**Search over strain along [001] under uniaxial stress for a given density of Si3SnC4 (Amm2)**

This part of the data set records a search for the strain along [001] under uniaxial stress that brings the density of Si3SnC4 (Amm2) to 4.235 g/cm³, to within 0.005 g/cm³, using calculations with revPBE in VASP 6.6.1. Calculations in this data set can be run only at 0, +1.5, +3 and +4.5 %, and no intermediate settings are available.

At 0 %, the starting point, the calculation yields 4.333 g/cm³. The result up to here was too high. Given that stretching a crystal usually lowers its density, the appropriate next setting was +1.5 %, and it gave 4.301 g/cm³.

According to a linear estimate based on the last two runs, the target is reached at about +4.6 %. The nearest available setting is +4.5 %, where the result is 4.235 g/cm³. This is within the tolerance of the target, so the search ended here after three runs.

All of the runs discussed so far are collected in the following table, in the order in which they were made.

| strain (%) | density (g/cm³) |
|---|---|
| 0 | 4.333 |
| 1.5 | 4.301 |
| 4.5 | 4.235 |